**Screening crystals of three elements for a target longitudinal speed of sound**

Which of the 12 crystals of three elements has a longitudinal speed of sound of 5.4 km/s, to within 0.1 km/s? The longitudinal speed of sound is calculated for one candidate at a time with r2SCAN in the unnamed code. The volume per atom of each candidate is known from earlier calculations and is listed below.

```
candidate              volume per atom (Å³)
W3MoO12 (Im-3m)                        13.7
AlGa2Sb3 (C222_1)                      29.1
Al3CoRh (P3m1)                         14.3
AlB2Sb3 (C222_1)                       21.6
Mg3Te2Se (Immm)                        24.4
Al6CuW (P4/mmm)                        14.8
LuPtBi (half-Heusler)                  24.2
Al2RhRu (P4/mmm)                       13.2
TiAl2Ag (P-6m2)                        16.3
PdPt3Se8 (R-3)                         19.8
Al2CoAg (Heusler)                      13.6
K2SeBr6 (Fm-3m)                        32.2
```

Earlier results for crystals of three elements show that those with a larger volume per atom mostly have a lower longitudinal speed of sound, and this guides the choice of the next candidate. First, K2SeBr6 is calculated, giving 2.6 km/s. The last result is short of the target, so the search moves to AlB2Sb3, which has a smaller volume per atom (21.6 Å³). It returns 5.5 km/s. This crystal meets the target of 5.4 km/s, which concludes the search after two runs.